Calculations with PET-OMat-S in UPET 0.3.1 are used to determine the biaxial strain in the (0001) plane at which LaAgSO (P3m1) has a strain normal to the plane of -0.589 %, to within 0.060 %. It should be kept in mind that the calculations were restricted to -1.6, -0.8, +0.8 and +1.6 %.

We begin at -0.8 %, where the calculation yields 0.366 %. The current value is too high, and the physics offers a clear guide here: a crystal that is stretched in a plane usually gets thinner across it. Following this, the search turns to +0.8 %, where the value is -0.269 %. The last two runs, joined by a straight line, point to roughly +1.61 %. At +1.6 %, the closest setting available, the value is -0.548 %. That result is close enough to the target, so no further runs are needed. In total the search took three runs.

The following table summarizes each of the runs described above, in order of execution.

```
strain (%)  normal strain (%)
-0.8                    0.366
0.8                    -0.269
1.6                    -0.548
```